This search covers 10 crystals that contain gallium. The aim is a formation energy of −0.58 eV/atom, with a tolerance of 0.05 eV/atom, and the formation energy is computed with r2SCAN in VASP 6.6.1 for one candidate at a time.

Below is the mean atomic mass of each candidate, which is available before any of the new calculations.

\begin{tabular}{lrr}
\hline
candidate & structure & mean atomic mass (u) \\
\hline
GaSiCN & P3m1 & 31 \\
Ga4SbAsP2 & Cm & 67 \\
YScGa6N8 & C2/m & 42 \\
Ga2PN & Pmc2\_1 & 46 \\
Mn2AlGaIn2 & P4mm & 73 \\
V4GaO8 & F-43m & 31 \\
YScGaN3 & C2/m & 41 \\
AlGaTlP3 & P3m1 & 66 \\
ScAl2GaN4 & P-42m & 28 \\
GaIn3N4 & R3m & 59 \\
\hline
\end{tabular}

For crystals that contain gallium, previous results suggest that the mean atomic mass and the formation energy tend to rise together: a higher mean atomic mass mostly means a higher formation energy. The search makes use of this. A first run for Ga2PN yields −0.41 eV/atom. Too high. We therefore moved to a lower mean atomic mass and took YScGa6N8, with 42 u. It yields −0.59 eV/atom. That matches the target of −0.58 eV/atom within the tolerance, and the search ends after two runs.